**Maximum gap near the Fermi level among germanium-doped crystals**

Here the candidates are 12 germanium-doped crystals, and the target is a maximum gap near the Fermi level of 2.14 eV within 0.08 eV. We compute it with PBE in the unnamed code for one crystal at a time.

The distance to the site's neighbours of every candidate is already known from previous calculations. The values are collected here:

\begin{tabular}{lrrr}
\hline
candidate & crystal structure & defect & mean distance to neighbours (Å) \\
\hline
GaB5As6 & Cm & Ge-doped, cell of 36 atoms & 2.10 \\
Al2GaP3 & Cm & Ge-doped, cell of 24 atoms & 2.44 \\
BAs & zinc blende & Ge-doped, cell of 54 atoms & 2.34 \\
ScAlGa2N4 & P-42m & Ge-doped, cell of 32 atoms & 1.93 \\
Al4SbAsP2 & Pm & Ge-doped, cell of 32 atoms & 2.46 \\
Ga3InS6 & R3 & Ge-doped, cell of 40 atoms & 2.56 \\
ScGaIn2O6 & R3 & Ge-doped, cell of 40 atoms & 1.98 \\
ZnHgSiS4 & I-4 & Ge-doped, cell of 56 atoms & 2.25 \\
AlGa2N3 & R3 & Ge-doped, cell of 48 atoms & 1.93 \\
Al2Os & I4/mmm & Ge-doped, −1.6\% biaxial strain in the (001) plane, cell of 48 atoms & 2.81 \\
AlInO3 & R3c & Ge-doped, cell of 40 atoms & 1.96 \\
Al5Sb2As2P & Cm & Ge-doped, cell of 30 atoms & 2.49 \\
\hline
\end{tabular}

In earlier work on germanium-doped crystals, crystals with a larger distance to the site's neighbours mostly had a smaller maximum gap near the Fermi level. We rely on this trend, within germanium-doped crystals, to pick the next candidate. The first candidate is Ge-doped Al2GaP3, and its maximum gap near the Fermi level comes out as 0.88 eV. As the value falls short of the target, the next candidate is chosen with a smaller distance to the site's neighbours. This is Ge-doped ScGaIn2O6 (1.98 Å), which yields 2.01 eV. With the value too low, the next choice is Ge-doped ScAlGa2N4, which has a smaller distance to the site's neighbours of 1.93 Å and gives 2.18 eV. We have found the crystal we were looking for, after three runs.